### Strain along [001] under uniaxial stress and the volume per atom of ScAl2InN4 (I-4): locating a target value

Exercise: at which strain along [001] under uniaxial stress does the volume per atom of ScAl2InN4 (I-4) reach 12.541 Å³, within 0.007 Å³? We answer this with calculations using PET-OMAD-S in UPET. Calculations are available only at -2.4, -1.2, 0, +1.2 and +2.4 %.

We start at 0 %. The result is 12.469 Å³.

We have a value that is too low. It is known that stretching a crystal usually gives it more volume. This points to +2.4 % as the next setting. That run gives 12.542 Å³. This is within the tolerance, so the search ends.